### Screening of crystals that contain lead for a specified formation energy

Which of the 10 crystals that contain lead has a formation energy of −2.3661 eV/atom, within 0.0800 eV/atom? To answer this, candidates were calculated one after another with PBEsol in VASP 6.6.1.

The mean atomic mass, which is already known for every candidate, is listed below.

| candidate | structure | mean atomic mass (u) |
|---|---|---|
| HfTaPb2O6 | Fm-3m | 87 |
| Ge2SnPb4C3 | P3m1 | 113 |
| Sn2Pb3Te4Se | I4mm | 145 |
| Ca3Nb4Pb3S16 | C2/m | 63 |
| Ca2ZrPbO6 | P4/mmm | 47 |
| Ba2SrPb3O9 | Cmmm | 75 |
| RePbO3 | P6_3mc | 88 |
| CuWPb2S6 | I4/m | 85 |
| GePb2O6 | C2 | 65 |
| PbBiO3 | cubic perovskite | 93 |

In previous work on crystals that contain lead, crystals with a higher mean atomic mass were found for the most part to have a higher formation energy. This observation informed the order in which candidates were examined.

1. The initial candidate was PbBiO3, whose formation energy came out at −0.9685 eV/atom.
2. With the result above the target, the search moved to Ca3Nb4Pb3S16, whose mean atomic mass is lower at 63 u, and obtained −0.9500 eV/atom.
3. Against expectation, Ca3Nb4Pb3S16 took the value further from the target. The mean atomic mass therefore does not determine the outcome on its own, and the search proceeded. Since the value was too high, Ca2ZrPbO6 was calculated next, its mean atomic mass of 47 u being lower. The result was −2.3894 eV/atom.

As the value lies within the tolerance, this is the crystal sought, found after three runs.